# Control of the volume per atom of CeO2 (fluorite) by the strain along [111] under uniaxial stress

Which strain along [111] under uniaxial stress gives CeO2 (fluorite) a volume per atom of 13.79 Å³, within 0.01 Å³? Runs with PBE in VASP settle the question. Calculations are available only at the following settings: 0, +1.5, +3 and +4.5 %.

The run at 0 % comes first and gives 13.59 Å³. Because stretching a crystal usually gives it more volume and the value so far is too low, +3 % is the setting to try next. It gives 13.71 Å³. A straight line through the last two runs reaches the target at about +5.0 %. The nearest available setting, +4.5 %, gives 13.79 Å³. The value falls inside the tolerance around the target, 13.79 Å³, and the search ends.